**Finding the share of Ag replaced by Cu at which CdAg2I4 (I-42m) reaches a wanted lattice parameter a**

I search for the share of Ag replaced by Cu at which the lattice parameter a of CdAg2I4 (I-42m) comes to 8.7662 Å, accepting a deviation of 0.0200 Å. Each run is a GFN1-xTB calculation in tblite. For the calculations, I am limited to 0, 25, 50, 75 and 100 %.

I start at 100 %, which gives 8.5478 Å. I began with the setting at the end of the range. The value there is too low, so the remaining candidates all lie on one side, and I continue with 75 %, which gives 8.6347 Å. Still not far enough. I move on to 50 % and obtain 8.7777 Å. That is close enough to the target of 8.7662 Å, and I stop. If I interpolate between the runs, the value 8.7662 Å falls at about 52.0 %.